Finding a target minimum direct gap among crystals that contain aluminium

Calculations with HSEsol in VASP 6.6.1 are used to identify which of 11 crystals that contain aluminium has a minimum direct gap of 5.9 eV, to within 0.2 eV. They are done one candidate at a time. The calculations use structures that had previously been relaxed with PBEsol.

The following table gives the known mean atomic mass of every candidate.

| candidate | mean atomic mass (u) |
|---|---|
| Al2SbAs (P3m1) | 62.66 |
| TaAlO4 (P2/c) | 45.32 |
| Al2In3P5 (R3m) | 55.33 |
| LaTiAlPbO6 (F-43m) | 51.70 |
| Al2GaSbAs2 (P3m1) | 65.88 |
| AlBO3 (R-3c) | 17.16 |
| AlGa2SbAs2 (P3m1) | 73.01 |
| AlGaInAs3 (Imm2) | 72.72 |
| AlGaO3 (R32) | 28.94 |
| MgZnAl4O8 (F-43m) | 23.26 |
| AlInCu2O4 (P-3m1) | 41.61 |

The choice is guided by earlier results for crystals that contain aluminium, which show that those with a higher mean atomic mass mostly have a smaller minimum direct gap.

The calculation for AlGaInAs3, the first candidate, yields 1.2 eV.

The value is below the target, which points to a lower mean atomic mass. Accordingly, AlInCu2O4 (mean atomic mass 41.61 u) is calculated and gives 3.3 eV.

This is too low, so a crystal with a lower mean atomic mass is chosen next: MgZnAl4O8, with a mean atomic mass of 23.26 u. It gives 6.2 eV.

A linear estimate from the last two results suggests a mean atomic mass of about 25.16 u. The closest remaining candidate is AlGaO3, at 28.94 u, which yields 6.0 eV.

With this value the target of 5.9 eV is met within the tolerance, and this crystal is taken as the one sought.